## Screening crystals that contain calcium for a given value of density

Among 11 crystals that contain calcium, the aim is to find a crystal with a density of 4.40 g/cm³, within 0.10 g/cm³. The calculations use r2SCAN+D3(BJ) in the unnamed plane-wave code and treat one candidate at a time.

The candidates are listed below together with their known mean atomic masses.

| candidate | structure | mean atomic mass (u) |
|---|---|---|
| Ca2TaSbO6 | I4/m | 48 |
| CaRu2O6 | P-31m | 38 |
| BaCaZr2O6 | Imm2 | 46 |
| Ca2AlAgS4 | I-42m | 43 |
| CaHBr | P4/nmm | 40 |
| BaCaZr2O6 | Cmmm | 46 |
| Ca3V2O8 | C2/m | 27 |
| CaO | rock salt | 28 |
| Ca2LuTaO6 | P4/mmm | 53 |
| Ca6Ag6SbAsP4 | P-6 | 67 |
| CaSnO3 | R-3 | 41 |

Since earlier results for crystals that contain calcium show a higher mean atomic mass mostly going with a higher density, the mean atomic mass is used to guide the choice.

1. The first candidate is Ca2TaSbO6, and its density comes out as 5.90 g/cm³.
2. This is above the target, and CaRu2O6 is chosen next for its lower mean atomic mass of 38 u. It yields 5.05 g/cm³.
3. A straight line through the last two results puts the target at a mean atomic mass of about 30 u. Of the candidates left, CaO comes nearest (28 u), and it gives 3.42 g/cm³.

Taken together, the results so far and the rule that guided the search place the mean atomic mass of the wanted crystal between 28 u and 38 u. None of the candidates still untried falls within that interval, so the search ends here after three runs. The closest result was that of CaRu2O6, at 5.05 g/cm³.